Reaching a target lattice parameter a for SrSe (rock salt) by adjusting the share of Se replaced by S

Here is our question. At which share of Se replaced by S does the lattice parameter a of SrSe (rock salt) reach 6.0418 Å, within 0.0100 Å? We answer it with PBEsol calculations in VASP. Only the following settings can be chosen for a run: 0, 25, 50, 75 and 100 %.

Let us start with 25 %. The result is 6.1506 Å. We are too high. A single run cannot show the right direction. The second run, at 0 %, gives 6.2043 Å.

Let us use a straight line through the last two results. It suggests about 76 %. The closest setting we can run is 75 %. The result there is 6.0371 Å. That is what we wanted. The target of 6.0418 Å is reached within the tolerance, and the search ends after three runs.